At which pressure does the basal-plane Drude plasma energy of La (hcp) come to 5.354 eV, within 0.080 eV? The question was answered with r2SCAN calculations carried out in the unnamed plane-wave code. Runs are available at 0, 2, 4 and 8 GPa and at no other settings, which means the setting in question can only be one of these.

The first run, at 2 GPa, gives 4.868 eV. Being too low, this value calls for a second run to settle the direction, made at 8 GPa and giving 6.149 eV. From a straight line through the last two runs, the target should be reached at about 4.3 GPa. The next run is therefore made at 4 GPa, the nearest setting available, and gives 5.362 eV. Since the value is within the tolerance, the search ends at this run, having used three runs in total.